At which biaxial strain in the (0001) plane does the volume per atom of Al2AsP (R3m) reach 20.792 Å³, within 0.060 Å³? Calculations with GFN1-xTB in tblite answer this. Sampling is restricted to -3, -2, -1 and 0 %, with nothing in between.

Starting at 0 % yields 21.503 Å³.

The value so far is too high. Since stretching a crystal usually gives it more volume, the next run moves to -2 %, which gives 20.904 Å³.

Still short of the target, so the search continues to -3 %: 20.608 Å³.

Neither -3 % nor -2 % hits the target of 20.792 Å³ within the tolerance, although the two neighbouring settings bracket it. With 20.904 Å³, -2 % comes closest. On a straight line between their results, the target falls at about -2.4 %.